The aim is to determine the pressure at which the lattice parameter a of Si3N4 (P6_3/m) reaches 7.6491 Å to within 0.0040 Å. The question is addressed through calculations with PET-OMat-S in UPET 0.3.1. Runs were possible at 0, 2, 4 and 8 GPa only, and the discussion below is confined to these settings.

At 0 GPa, the initial calculation yields a value of 7.6615 Å.

At 2 GPa, the calculation gives 7.6391 Å. This setting was selected because the preceding value was too high and because pressure usually shortens the lattice parameters.

Although the target of 7.6491 Å falls between the results obtained for 0 GPa and 2 GPa, which are neighbouring settings, neither result lies within the tolerance. Of the two, 2 GPa comes closest, giving 7.6391 Å. A straight line drawn between the two results would meet the target at roughly 1.1 GPa.